Goal: find among 12 crystals of space group I-42d one with a refractive index at 589 nm with excitons of 2.17 within 0.03. Candidates are calculated one after another using HSE06+BSE in VASP. The input structures had been relaxed with HSE06 first. Already available for all candidates: the mean atomic mass.

| candidate | mean atomic mass (u) |
|---|---|
| BeCN2 | 12.26 |
| AlAgS2 | 49.74 |
| LiGaS2 | 35.20 |
| GeO2 | 34.88 |
| SiO2 | 20.03 |
| AlCuS2 | 38.66 |
| BeGeN2 | 27.41 |
| LiBS2 | 20.47 |
| Mg2GeO4 | 26.46 |
| LiGaSe2 | 58.65 |
| MgCN2 | 16.08 |
| ZnCN2 | 26.35 |

Known trend for crystals of space group I-42d: mean atomic mass and refractive index at 589 nm with excitons mostly rise together. The choice of candidates follows this.

Starting candidate: LiBS2, with 2.48.

The result is above the target. BeCN2 has a lower mean atomic mass (12.26 u) and is tried next. It gives 2.16.

This is the crystal that was looked for. The search ends here.